# Finding the strain along [001] under uniaxial stress that sets the volume per atom of ZnCd3Te2Se2 (Cm)

Here the strain along [001] under uniaxial stress is varied until the volume per atom of ZnCd3Te2Se2 (Cm) lies within 0.010 Å³ of 28.669 Å³. Every run uses LDA and the program CP2K 2026.2. The calculations can be carried out only at the following settings: -3, -2, -1 and 0 %.

A first calculation at 0 % yields 28.760 Å³. It is known that stretching a crystal usually gives it more volume. With the present result too high, that points us towards −1 %, and the calculation there gives 28.671 Å³. This is within the tolerance, so the search stops here.